Which of 13 crystals of two elements reaches a volume per atom of 24.80 Å³, within 0.60 Å³? Candidates are calculated one after another with PBE in VASP 6.6.1.

The candidates, with their known mean atomic mass:

| candidate | structure | mean atomic mass (u) |
|---|---|---|
| Ta4Ag | Pm-3m | 166 |
| LiSc2 | R-3m | 32 |
| AuB6 | Im-3m | 37 |
| Si3P | Cu3Au type | 29 |
| NaB5 | P6/mmm | 13 |
| BaB2 | P6/mmm | 53 |
| Be3Se4 | F-43m | 49 |
| WTe4 | Pm-3m | 139 |
| NbP | WC type | 62 |
| TaAs | WC type | 128 |
| Zn3Br2 | P-3m1 | 71 |
| In6As | R-3 | 109 |
| CdH | rock salt | 57 |

Among crystals of two elements, a higher mean atomic mass has mostly gone with a larger volume per atom in earlier results. The search uses this to choose candidates. First run: LiSc2, giving 22.82 Å³. The result is below target. Next is Be3Se4, with a higher mean atomic mass of 49 u, giving 24.95 Å³. This is close enough to 24.80 Å³. The crystal sought has been found after two runs.